Calculations with revPBE in GPAW are used to determine the share of Sn replaced by Ge at which the band gap of Sn3N4 (P6_3/m) comes to 1.617 eV, within a tolerance of 0.100 eV. It should be kept in mind that the geometries come from a prior relaxation with PBEsol. In answering it, we can draw only on calculations at 0, 16.7, 66.7, 83.3 and 100 %, the settings at which runs are possible.

Starting at 16.7 %, we obtain 0.356 eV. Because the value falls short of the target and one point alone does not reveal the trend, we add a run at 66.7 %, which yields 1.231 eV. The linear estimate based on the two most recent runs is about 89 %. Since 83.3 % is the nearest setting available, we calculate there and find 1.641 eV. Since this is within the tolerance, no further runs are needed, and the search ends after three runs.